This section determines, by LDA calculations in GPAW 26.7.0, the pressure that brings the band gap of RbPbI2Br (Pmmm) to 0.9 eV with a tolerance of 0.1 eV. Only the settings 0, 2, 4 and 8 GPa are available for these runs.

A first calculation at 0 GPa returns 1.8 eV. The first run was made at one end of the range of settings, and its value came out too high. Only settings on one side of it therefore remain, so 2 GPa was run next, giving 1.4 eV. The last two points, joined by a straight line, meet the target at around 4.5 GPa. Taking the nearest available setting, 4 GPa, the result is 0.9 eV. The result is within tolerance, which concludes the search.